Goal: find the biaxial strain in the (0001) plane at which the mean nearest-neighbour distance of Si3Ge3N8 (P-6) is 1.793 Å, give or take 0.002 Å. The calculations are done with PBE in VASP. The available settings are -2, -1, 0, +1 and +2 %, and no others can be run.

At 0 %, the first calculation gives 1.775 Å.

So far the result is too low. The physics helps here: stretching a crystal usually moves its atoms apart. Following that, we go to +2 %, which gives 1.793 Å.

With 1.793 Å at +2 %, we are within range of 1.793 Å. The search needed two runs.